# Selecting among crystals that contain carbon by band gap

Which of 11 crystals that contain carbon has a band gap of 7.26 eV, within 0.30 eV? To answer this, the band gap is calculated with HSE06 in the unnamed code for one candidate after another. Structural relaxation was done in advance with PBEsol, and these calculations start from the relaxed structures.

For each candidate, the mean atomic mass is already known and is given in the following table.

| candidate | structure | mean atomic mass (u) |
|---|---|---|
| SnC | wurtzite | 65.36 |
| MgCO3 | R-3c | 16.86 |
| SiC | zinc blende | 20.05 |
| TiCrCN | R3m | 31.47 |
| Si4GeC | P-1 | 32.83 |
| SiC | wurtzite | 20.05 |
| ZrCrCN | P4/mmm | 42.31 |
| TiSi3C4 | P3m1 | 22.52 |
| GeC3O8 | C2 | 19.72 |
| TiC3O8 | C2 | 17.66 |
| SiC | P3m1 | 20.05 |

For crystals that contain carbon, earlier results indicate that the band gap is mostly smaller where the mean atomic mass is higher. The choice of candidates follows this trend.

Starting with GeC3O8, the calculated band gap is 6.31 eV. Since the value is too low, the next choice is MgCO3, with a lower mean atomic mass of 16.86 u. The result is 7.13 eV. That value is close enough to 7.26 eV, so this crystal is the one sought, found after two runs.